The aim is a volume per atom of 10.505 Å³ for AlN (wurtzite), within 0.020 Å³. The biaxial strain in the (0001) plane required is searched for with SevenNet-l3i5 in SevenNet. No settings other than -0.75, 0, +0.75 and +1.5 % were considered in the runs.

The search is started at +1.5 %, which gives 10.844 Å³. It is known that stretching a crystal usually gives it more volume. As the current value is too high, +0.75 % is run next and gives 10.736 Å³. The target is estimated at about −0.85 % by a straight line through the last two points. A run at −0.75 %, the nearest available setting, gives 10.515 Å³. This result lies within the tolerance, so no further runs are made.

The complete sequence of runs is given in the table below.

| strain (%) | volume per atom (Å³) |
|---|---|
| 1.5 | 10.844 |
| 0.75 | 10.736 |
| −0.75 | 10.515 |